Tuning the in-plane stress of BN (Fmm2) by biaxial strain in the (010) plane

At which biaxial strain in the (010) plane does the in-plane stress of BN (Fmm2) reach 17.868 GPa, within 2.000 GPa? Calculations with LDA in SIESTA 5.4.2 answer this. Values are available at -2.4, -1.2, +1.2 and +2.4 %. Other settings have no entries.

At +1.2 %, the first run gives 13.351 GPa. The value so far is too low. Since more stretching needs more tensile stress, the next run uses +2.4 %. It gives 25.142 GPa. No available setting works. +1.2 % gives a result on one side of 17.868 GPa and +2.4 % on the other. They are neighbours. Both miss the tolerance. The nearest result is 13.351 GPa, from +1.2 %. Interpolating between the two gives about +1.7 %.